The aim is to find the biaxial strain in the (001) plane at which BaTe (rock salt) has a density of 5.180 g/cm³, to within 0.020 g/cm³. Calculations use r2SCAN in VASP 6.6.1. Only the settings -2, -1, 0, +1 and +2 % can be used.

A first calculation at 0 % yields 4.994 g/cm³. So far the value is too low. We know that stretching a crystal usually lowers its density. The search therefore moves to −1 % and obtains 5.082 g/cm³.

Drawing a straight line through the last two results gives about −2.1 %. At −2 %, the nearest setting, the result is 5.172 g/cm³. This lies within the tolerance. The search stops here, after three runs.